At which pressure does the lattice parameter a of Ba2CuS3 (P-6) reach 7.133 Å, within 0.004 Å? This is answered here by calculations with CHGNet 0.3.0 in the chgnet package. Keep in mind that runs exist only for 0, 1.5, 3 and 6 GPa, so the answer must be one of these settings.

The search starts at 3 GPa, and the value there is 7.150 Å. The value so far is too high. Since pressure usually shortens the lattice parameters, the next setting to try is 6 GPa, which gives 7.131 Å. That result is close enough to the target of 7.133 Å, and no further runs are needed.